## Finding the strain along [100] under uniaxial stress that gives CrPb2O5 (C2/m) a chosen static permittivity

At which strain along [100] under uniaxial stress does the static permittivity of CrPb2O5 (C2/m) come to 24.42, within 0.20? The following runs with r2SCAN in the unnamed plane-wave code settle this. The available settings are -0.8, 0, +0.8 and +1.6 %. Calculations at any other setting cannot be requested.

The first run, at +1.6 %, gives 27.38. The first run used the setting at one end of the available range, and its result was too high. That leaves only the settings on one side, so the workflow moves on to +0.8 %, which gives 26.16. A straight line through the last two runs reaches the target at about -0.34 %. The nearest setting available is 0 %, which gives 25.14. Drawing a straight line through the last two results, we expect the target near -0.56 %. We run the closest available setting, -0.8 %, and get 24.35. Since this is close enough to 24.42, within the tolerance, no further runs are needed. The search took four runs in total.